Goal: among 12 films with (10-11) faces, find one with a surface energy of 0.333 J/m² (tolerance 0.050 J/m²). Each candidate is calculated separately in UPET 0.3.1 at the PET-OMat-S level. Each candidate already has a calculated mean nearest-neighbour distance. These are:

```
candidate        crystal structure    film  mean nearest-neighbour distance (Å)
VCo6Ge6(10-11)              P6/mmm  11.2 Å                                2.403
MgZn2N2(10-11)               P-3m1   5.1 Å                                2.086
NbFe6Ge6(10-11)             P6/mmm  11.5 Å                                2.475
CrB2(10-11)                 P6/mmm   9.6 Å                                1.856
ThAg2(10-11)                P6/mmm  10.3 Å                                2.933
Bi(10-11)                     R-3m  18.9 Å                                3.114
Li3In2(10-11)                 R-3m   3.9 Å                                2.900
Hf2SeN2(10-11)               P-3m1   8.4 Å                                2.205
Al2S3(10-11)                  R-3c   5.0 Å                                2.248
MoB2(10-11)                 P6/mmm   6.1 Å                                1.901
Mo2N(10-11)                   R-3m   4.9 Å                                2.050
BaMg2Sb2(10-11)              P-3m1  14.9 Å                                2.973
```

Guide for the choice: in earlier results for films with (10-11) faces, a larger mean nearest-neighbour distance mostly comes with a lower surface energy.

Run 1 is MoB2(10-11). Result: 1.038 J/m². The result is above target. Next comes NbFe6Ge6(10-11), whose mean nearest-neighbour distance is larger at 2.475 Å, and it gives 1.283 J/m². For NbFe6Ge6(10-11) the value went the wrong way. The mean nearest-neighbour distance alone does not decide the outcome. To bring the value down, Bi(10-11) is chosen (mean nearest-neighbour distance 3.114 Å, larger). Result: 0.299 J/m². This is the crystal that was looked for, so the search stops here.